**Matching a wanted band gap within crystals of space group P6_3mc**

The aim is to find, among 12 crystals of space group P6_3mc, one with a band gap of 3.863 eV to within 0.100 eV. Each candidate is calculated in turn with HSE06 in VASP 6.6.1. All crystals entered the calculations in structures previously relaxed with r2SCAN. For every candidate, the mean atomic mass is known beforehand and given below.

```
candidate   mean atomic mass (u)
CaAuSb                       120
CaAlAsO                       39
CuS                           48
AlIn3N4                       53
SiGe                          50
ZnHg3S4                       99
Ga4SbAs3                      78
Sr2AlInSn2                    92
Ga4SbN3                       55
Mg2ZnO3                       27
CuTeCN                        54
Ga4SbP3                       62
```

For crystals of space group P6_3mc, earlier results link a higher mean atomic mass to a smaller band gap in most cases. Candidates are picked with this in mind.

Starting with AlIn3N4, we obtain 1.661 eV.

To raise the value, the next candidate has a lower mean atomic mass. This is Mg2ZnO3 at 27 u, giving 3.834 eV.

This is within the tolerance, so this crystal is the one sought.